The strain along [001] under uniaxial stress is varied until the calculated transverse strain of LaN (rock salt) comes within 0.06 % of -0.28 %. All runs use LDA in CP2K. Calculations can be carried out only at the following settings: -2.4, -1.2, +1.2 and +2.4 %.

The first run, at -2.4 %, gives 0.70 %. At this stage the result was too high. It is known that a crystal that is stretched in one direction usually shrinks across it. Accordingly, the search moved to -1.2 %, where the calculated value was 0.37 %. A straight line through the last two runs reaches the target at about +1.2 %. The nearest available setting, +1.2 %, gives -0.31 %. This result lies within the tolerance, and the search ended.